### Finding the biaxial strain in the (010) plane that gives Nb2O5 (Pmmn) a chosen density

Using r2SCAN in VASP, we look for the biaxial strain in the (010) plane that brings the density of Nb2O5 (Pmmn) to 4.380 g/cm³, within 0.006 g/cm³. The set of allowed settings is limited to 0, +0.75, +1.5 and +2.25 %.

At 0 %, the first run gives a value of 4.500 g/cm³. To correct a value that is too high, we use the fact that stretching a crystal usually lowers its density. This leads to +1.5 %, and the run gives 4.422 g/cm³. A straight line through the last two runs reaches the target at about +2.31 %. The nearest available setting is +2.25 %, which gives 4.383 g/cm³. Since this is close enough to 4.380 g/cm³, the search is complete.